Solution: choosing the strain along [010] under uniaxial stress that gives BaSrZrTiO6 (Pmmm) its wanted mean nearest-neighbour distance

Problem: at which strain along [010] under uniaxial stress does the mean nearest-neighbour distance of BaSrZrTiO6 (Pmmm) reach 2.1828 Å, within 0.0010 Å? Calculations with PBE in VASP answer this. At settings other than -2.4, -1.6, -0.8 and 0 %, no runs are possible.

To begin, -2.4 % is tried, giving 2.1638 Å. Here the value is too low. It is known that stretching a crystal usually moves its atoms apart, so -1.6 % is chosen next. The run gives 2.1703 Å. Drawing a straight line through the last two results puts the target at about -0.06 %, so 0 % is run next and gives 2.1831 Å. That result is close enough to the target of 2.1828 Å, and the search stops after three runs.